# A screen of crystals with the fluorite structure for a given elastic constant C12

The task is to find a crystal with an elastic constant C12 of 131 GPa, within 3 GPa. There are 10 crystals with the fluorite structure to choose from. We calculate them one by one with LDA in SIESTA.

We already have the volume per atom for all candidates from earlier calculations. They are listed below.

```json
[
  {"candidate": "ZrO2", "volume per atom (Å³)": 10.70},
  {"candidate": "BaF2", "volume per atom (Å³)": 18.60},
  {"candidate": "IrSi2", "volume per atom (Å³)": 15.05},
  {"candidate": "ZrS2", "volume per atom (Å³)": 19.38},
  {"candidate": "IrSn2", "volume per atom (Å³)": 20.94},
  {"candidate": "AuSb2", "volume per atom (Å³)": 25.65},
  {"candidate": "PtPb2", "volume per atom (Å³)": 24.83},
  {"candidate": "BaCl2", "volume per atom (Å³)": 30.51},
  {"candidate": "ZrSe2", "volume per atom (Å³)": 22.73},
  {"candidate": "PtSn2", "volume per atom (Å³)": 22.25}
]
```

The volume per atom helps us here. In earlier results for crystals with the fluorite structure, crystals with a larger volume per atom mostly had a lower elastic constant C12.

Our first choice is IrSn2. The calculated elastic constant C12 is 117 GPa.

This is too low. So we pick a crystal with a smaller volume per atom: ZrS2, with 19.38 Å³. It gives 75 GPa.

The rule of thumb did not work for ZrS2. Its result lies further from the target. The volume per atom is only part of the story. We go on. To raise the value, the next candidate has a smaller volume per atom. This is ZrO2 at 10.70 Å³, giving 131 GPa.

This crystal meets the target of 131 GPa. The search ends after three runs.